We search among 13 crystals of space group Cmmm that contain platinum for a crystal with a density of 12.8 g/cm³, within 0.4 g/cm³. We calculate the density for one candidate at a time with PBEsol in VASP. All candidates come with a known mean atomic mass, given in the following table.

```
candidate    mean atomic mass (u)
ScNi2Pt3                   124.60
LaZnPt4                    164.10
Co3Cu2Pt                    83.16
MnPt7                      177.56
Co2Ni5Pt                    75.80
LaCu2Pt3                   141.87
Fe9PtSn2                    77.93
MnCr2Ni2Pt3                107.69
CrPt5                      171.23
LaZn2Pt3                   142.48
Al4CoPtRh2                  70.97
FeNi2Pt                     92.08
Fe3Co2Pt                    80.08
```

For crystals of space group Cmmm that contain platinum, a higher mean atomic mass mostly goes with a higher density in earlier results. We use this trend to choose the next candidate.

Our first calculation, for Al4CoPtRh2, gives 9.1 g/cm³. The result lies below the target, which points to ScNi2Pt3 with its higher mean atomic mass of 124.60 u. It yields 13.7 g/cm³. A linear estimate from the last two results places the target near a mean atomic mass of 114.11 u. The nearest remaining candidate, MnCr2Ni2Pt3 with 107.69 u, yields 13.8 g/cm³. The rule of thumb fails for MnCr2Ni2Pt3, whose result lies further from the target. The mean atomic mass alone thus does not determine the result, and we continue. Since the result is too high, the next candidate has a lower mean atomic mass. FeNi2Pt (92.08 u) gives 12.7 g/cm³. The value matches the target of 12.8 g/cm³ within the tolerance, so this crystal ends the search after four runs.